For MgF2 (fluorite), the density should reach 3.75 g/cm³, give or take 0.04 g/cm³. The setting varied is the pressure, and each run uses PBEsol in VASP 6.6.1. Runs are available only at the following settings: 0, 4, 8 and 16 GPa.

A first run at 0 GPa yields 3.47 g/cm³.

So far the result is too low. It is known that pressure raises the density, which points the search toward 4 GPa. That run gives 3.58 g/cm³.

The last two runs, joined by a straight line, give an estimate of about 10.2 GPa. The next run therefore goes to 8 GPa, the nearest available setting, giving 3.68 g/cm³.

That moved in the right direction, though not far enough. The next run, at 16 GPa, gives 3.87 g/cm³.

Here the search runs out of settings. The result for 8 GPa and the result for 16 GPa sit on either side of 3.75 g/cm³, but neither is within the tolerance. Of the two, 8 GPa comes closest with 3.68 g/cm³. Joining the two results with a straight line reaches 3.75 g/cm³ near 10.9 GPa.